## Which of the crystals of space group I-4 that contain selenium reaches the wanted elastic constant C11

Which of 8 crystals of space group I-4 that contain selenium has an elastic constant C11 of 61.2 GPa, within 1.0 GPa? The elastic constant C11 is calculated with MACE-MPA-0 in MACE 0.3.16, one candidate at a time.

The volume per atom of each candidate is known from earlier calculations:

```
candidate,volume per atom (Å³)
CaCu2PbSe4,27.575
CaCu2SnSe4,26.548
SiSnSe4,30.335
AlPSe4,28.077
BeCd4Se5,26.948
Mg4BeSe5,24.973
CaCu2GeSe4,25.133
ZnAlGaSe4,25.151
```

Earlier results for crystals of space group I-4 that contain selenium show that those with a larger volume per atom mostly have a lower elastic constant C11. This guides the choice of the next candidate.

1. SiSnSe4 is calculated first. The result is 27.7 GPa.
2. That is too low, so the next candidate has a smaller volume per atom: CaCu2SnSe4, with 26.548 Å³. It gives 57.3 GPa.
3. Too low. The search moves to a smaller volume per atom and takes CaCu2GeSe4 (25.133 Å³). Its result is 61.8 GPa.

That matches the target of 61.2 GPa, so this is the crystal sought. The search stops here.